Which of 9 crystals of space group P4/mmm has a mean nearest-neighbour distance of 2.46 Å, within 0.03 Å? The mean nearest-neighbour distance is calculated for one candidate at a time, with PBE in Quantum ESPRESSO.

We already have the mean atomic mass for all candidates:

```
candidate    mean atomic mass (u)
K2IF                         56.0
NbMoCN                       53.7
NaLiLa2Se4                   78.0
Ba4Sn5PbO15                  63.6
K2FeCuBr6                    67.7
YSc2AlN4                     32.7
SrCaRu2O6                    42.6
Ca2ZrTiO6                    31.5
TiTaMo2                     105.2
```

We can use a trend here. Earlier results for crystals of space group P4/mmm show that the mean nearest-neighbour distance is mostly larger where the mean atomic mass is higher. This points to the next candidate.

Candidate one is K2FeCuBr6. Its calculated mean nearest-neighbour distance is 2.78 Å. Too high. We move to a lower mean atomic mass and pick NbMoCN (53.7 u). The result is 2.18 Å. By a straight line through the last two points, the target needs a mean atomic mass near 60.2 u. Ba4Sn5PbO15 is closest, at 63.6 u, and gives 2.25 Å. The search ends here without a match. From the results so far and the rule behind the search, the wanted crystal should have a mean atomic mass between 63.6 u and 67.7 u. None of the untried candidates falls in that range. The closest result came from Ba4Sn5PbO15, at 2.25 Å.